At what thickness of a film with (001) faces does the density of states near the Fermi level of FeNi (Pmma) reach 0.777 states/eV per atom, within 0.006 states/eV per atom? We answer this with calculations using PBEsol in Quantum ESPRESSO. Only the following settings are available for runs: 4.3, 8.6, 12.9 and 17.2 Å.

The first run, at 12.9 Å, gives 0.796 states/eV per atom.
We are above the target and do not yet know in which direction the value falls, so a second run is made at 4.3 Å. It yields 0.682 states/eV per atom.
Since the target falls between the values at 4.3 Å and 12.9 Å, the next run is at 8.6 Å, in between. The result is 0.774 states/eV per atom.
This meets the target: at 8.6 Å the value is 0.774 states/eV per atom, after three runs.